### Finding the thickness of a film with (11-20) faces that gives ScTlS2 (P6_3/mmc) its target electron affinity

Task for ScTlS2 (P6_3/mmc): tune the thickness of a film with (11-20) faces until the electron affinity hits 2.80 eV, within 0.02 eV. All runs use PBE in Quantum ESPRESSO 7.5. We can run the calculations only at 3.8, 5.7, 7.6 and 9.5 Å.

The run at 3.8 Å gives 3.19 eV. At the extreme setting tried first, the value is too high, so only one direction is open. The next run takes 7.6 Å and returns 2.90 eV. Still short of the target after a step in the right direction. A run further on, at 9.5 Å, gives 2.80 eV. The value is close enough to 2.80 eV, so the search closes after three runs.